Using VASP 6.6.1 with r2SCAN, we calculate the elastic constant C11 of 16 crystals that contain tin, one at a time, until one reaches 133.5 GPa within 10.0 GPa.

Earlier calculations provide the following volumes per atom for the candidates.

| candidate | volume per atom (Å³) |
|---|---|
| MnAg2Sn (Heusler) | 18.48 |
| LaSn3 (Cu3Au type) | 27.53 |
| SiGe2Sn (P-4m2) | 24.83 |
| SnNF (half-Heusler) | 11.72 |
| Sc2FeGe2Sn4 (I4/mmm) | 21.26 |
| MnAu2Sn (Heusler) | 18.67 |
| BeSnP2 (I-42d) | 19.87 |
| KLaSn2O6 (P4/mmm) | 13.43 |
| HfRu2Sn (Heusler) | 16.38 |
| GeSn (zinc blende) | 28.79 |
| MgSn3S4 (Pm-3m) | 22.94 |
| BeSnAs2 (I-42d) | 22.28 |
| K2SnCl6 (Fm-3m) | 27.76 |
| Si3Sn (P3m1) | 23.55 |
| MgSnPbS3 (P3m1) | 22.98 |
| ThSn3 (Cu3Au type) | 26.70 |

We are guided by a trend from earlier results for crystals that contain tin: a larger volume per atom mostly comes with a lower elastic constant C11. K2SnCl6 comes first, and its elastic constant C11 is 24.6 GPa. The value is too low, and MgSn3S4, having a smaller volume per atom of 22.94 Å³, is therefore examined. It gives 147.4 GPa. A straight line through the last two results puts the target at a volume per atom of about 23.49 Å³. The closest remaining candidate is Si3Sn (23.55 Å³), which gives 151.5 GPa. The result for Si3Sn breaks the rule of thumb, a reminder that the volume per atom is not the only factor. The search continues. To bring the value down, the search moves to a larger volume per atom and takes SiGe2Sn (24.83 Å³), which gives 138.6 GPa. The search ends here, since this crystal is the one that matches 133.5 GPa.